### Finding the pressure that gives HfSn3O8 (P-4m2) a chosen lattice parameter a

The question is this. At which pressure does the lattice parameter a of HfSn3O8 (P-4m2) reach 3.60 Å, within 0.01 Å? We answer it with calculations using PBE in VASP 6.6.1. Only a fixed set of settings can be run: 0, 4, 8 and 16 GPa.

Our first run is at 8 GPa. It yields 3.56 Å. Here the result is too low. Since pressure usually shortens the lattice parameters, we can tell where to look rather than guess. The next run uses 0 GPa, and it yields 3.60 Å. We are now within the tolerance, and the search is complete.